Screening crystals of the WC type for a prescribed maximum zone-centre phonon frequency without LO shift

The question to be answered is which of 10 crystals of the WC type has a maximum zone-centre phonon frequency without LO shift of 181.3 cm⁻¹, within 10.0 cm⁻¹. The maximum zone-centre phonon frequency without LO shift is calculated for one candidate at a time with MACE-MPA-0 in MACE.

The table below lists the volume per atom of the candidates, taken from earlier calculations.

| candidate | volume per atom (Å³) |
|---|---|
| TaC | 11.60 |
| CrN | 7.99 |
| MnCo | 10.48 |
| NbN | 10.91 |
| WP | 14.38 |
| ZrTe | 23.44 |
| WN | 9.84 |
| AgMo | 16.49 |
| HfS | 17.16 |
| MoN | 9.92 |

Earlier results for crystals of the WC type show that those with a larger volume per atom mostly have a lower maximum zone-centre phonon frequency without LO shift. This is used to guide the choice of the next candidate.

1. The first candidate chosen is MoN. Its maximum zone-centre phonon frequency without LO shift is calculated as 519.8 cm⁻¹.
2. Since the result exceeds the target, the next candidate should have a larger volume per atom. HfS is chosen (17.16 Å³), and 272.2 cm⁻¹ is obtained.
3. The value lies above the target. A candidate with a larger volume per atom is therefore needed, and ZrTe, with 23.44 Å³, is calculated, giving 189.0 cm⁻¹.

Since the target of 181.3 cm⁻¹ is met within the tolerance, this crystal is taken as the answer.